The goal is a volume per atom of 10.35 Å³ for TiC (rock salt), with a tolerance of 0.10 Å³. We vary the uniaxial strain along y and calculate each case with PBE in the unnamed code. Only a fixed set of settings can be run: -5.97, -0.51, 0 and +4.69 %.

The search begins at 0 %, and this run gives 10.17 Å³. Here the result is too low. Since stretching a crystal usually gives it more volume, we can tell where to look rather than guess. The next run uses +4.69 %, and it yields 10.65 Å³. The search ends without a match. The results for 0 % and +4.69 % bracket 10.35 Å³, yet neither falls within the tolerance. We keep 0 % as the closest, at 10.17 Å³. A linear estimate places the target near +1.76 %.